**Searching among crystals of space group Cmmm that contain oxygen for a given Debye temperature**

Our task is to find, among 11 crystals of space group Cmmm that contain oxygen, a crystal whose Debye temperature equals 484.56 K within 10.00 K. Calculations with MACE-MPA-0 in MACE are carried out for one candidate at a time. Each candidate's mean atomic mass is known already, and the table below lists it.

| candidate | mean atomic mass (u) |
|---|---|
| HfTaO4 | 71 |
| CaZr2PbO6 | 53 |
| NbMnO4 | 35 |
| ScPO4 | 23 |
| La3TiAl2O9 | 44 |
| NbGeO4 | 38 |
| TaTeO | 108 |
| TaSO | 76 |
| Mg5HgO6 | 35 |
| TaSeO | 92 |
| HfGeO4 | 53 |

The choice is guided by a tendency seen in earlier results for crystals of space group Cmmm that contain oxygen: a higher mean atomic mass mostly goes with a lower Debye temperature. The search starts at Mg5HgO6, whose calculated Debye temperature is 563.26 K. The value lies above the target, which points to a crystal with a higher mean atomic mass. For La3TiAl2O9, with 44 u, the result is 599.56 K. The rule of thumb fails for La3TiAl2O9, whose result lies further from the target. Other factors besides the mean atomic mass must play a part. We continue the search. Since the value is too high, the next candidate should have a higher mean atomic mass. We choose HfTaO4 (71 u), which gives 376.68 K. As the result is too low, we proceed to CaZr2PbO6, whose mean atomic mass of 53 u is lower. The calculation gives 480.67 K. This crystal is therefore the one sought, and the search ends here.